Which biaxial strain in the (0001) plane gives ZrHfCN (R3m) a mean nearest-neighbour distance of 2.2659 Å? We accept any result within 0.0010 Å. To find out, we run PBEsol calculations in the unnamed code. Keep in mind that only a few settings are available. They are -2.25, -1.5, -0.75 and 0 %.

Our starting point is −0.75 %. There the calculation gives 2.2744 Å.

The current value is too high. Here the physics helps, since stretching a crystal usually moves its atoms apart. The next setting is therefore −2.25 %. It gives 2.2583 Å.

Let us use a straight line through the last two results. It suggests about −1.54 %. The closest setting we can run is −1.5 %. The result there is 2.2663 Å.

This result is within the tolerance. No more runs are needed.